## The transverse strain of Ti3Al3Ru2 (Pmm2) and the strain along [100] under uniaxial stress needed to hit the target

I wanted to find the strain along [100] under uniaxial stress at which Ti3Al3Ru2 (Pmm2) has a transverse strain of -0.3 % (tolerance 0.1 %), so I ran VASP with PBE at several settings. Runs are possible only at -1.6, -0.8, +0.8 and +1.6 %.

I started at +1.6 % and got -0.6 %.
The last result was too low, and since a crystal that is stretched in one direction usually shrinks across it, +0.8 % was the sensible next setting. That run gave -0.3 %.
So +0.8 % is the answer, with -0.3 %. I needed two runs to get there.